Lattice parameter a of AlN (rock salt) as a function of share of Al replaced by In

At what share of Al replaced by In does the lattice parameter a of AlN (rock salt) come to 4.5730 Å, within 0.0200 Å? Calculations with PBEsol in Quantum ESPRESSO 7.5 answer this. The computed data cover only the settings 0, 25, 50, 75 and 100 %.

The search starts at 0 %, with 4.0485 Å. Since the result at the extreme setting was already too low, the search continues on the one remaining side with 50 %, which gives 4.4053 Å. A straight line through the last two runs reaches the target at about 74 %, and the nearest available setting, 75 %, gives 4.5324 Å. Continuing in the same direction to 100 % gives 4.6404 Å. The target of 4.5730 Å falls between the results of the neighbouring settings 75 % and 100 %, and the search ends without a setting that meets it. Linear interpolation suggests about 84 %. Of the two, 75 % is closer, with 4.5324 Å.